The question here is the biaxial strain in the (001) plane at which Ag3As (Pmm2) attains a density of 9.036 g/cm³, within 0.010 g/cm³, and it is answered by calculations with rev-vdW-DF2 in CP2K. Runs could be performed at -2, -1, 0, +1 and +2 % and at no other settings.

To begin with, a run at -1 % gives 9.181 g/cm³.

The value so far was too high. Since stretching a crystal usually lowers its density, the next run moved to 0 %, which gave 9.130 g/cm³.

By a linear estimate from the last two runs, the target lies at about +1.8 %. At +2 %, the nearest setting available, the value is 9.008 g/cm³.

Since the results at 0 % and +2 % bracket the target, +1 %, which lies between them, comes next and gives 9.075 g/cm³.

For the neighbouring settings +1 % and +2 %, the results fall on either side of 9.036 g/cm³ and both lie outside the tolerance. +2 % is the closer, with 9.008 g/cm³. A straight line between the two results meets the target at about +1.6 %.